Among 15 crystals that contain titanium, we seek one with a volume per atom of 14.54 Å³, allowing a deviation of 0.30 Å³. Each candidate is calculated separately with TM, using VASP. The table below gives the mean atomic mass of each candidate, which was already known before the search began.

| candidate | mean atomic mass (u) |
|---|---|
| TiNbN2 (Pmm2) | 42.2 |
| TiGeO3 (cubic perovskite) | 33.7 |
| Ba2ScTiO6 (Fm-3m) | 46.3 |
| TiAl (Pmma) | 37.4 |
| HfTiO4 (I4_1md) | 48.4 |
| Ti7VC4 (R3m) | 36.2 |
| BaTiO3 (cubic perovskite) | 46.6 |
| TiRh (P4/mmm) | 75.4 |
| TiSn (NiAs type) | 83.3 |
| TiGe (NiAs type) | 60.2 |
| TiO2 (rutile) | 26.6 |
| TiSi (NiAs type) | 38.0 |
| TiSi2C3 (P3m1) | 23.3 |
| TiAu (P4/nmm) | 122.4 |
| Ti7TaC4 (R3m) | 47.0 |

The choice of candidates followed a trend seen in earlier results for crystals that contain titanium, where a higher mean atomic mass mostly comes with a larger volume per atom. For TiNbN2, the first crystal tried, the result is 10.28 Å³. Being below the target, this calls for a higher mean atomic mass. The next candidate is therefore TiRh, whose mean atomic mass of 75.4 u leads to 14.69 Å³. This crystal is therefore the one the search was looking for, found after two runs.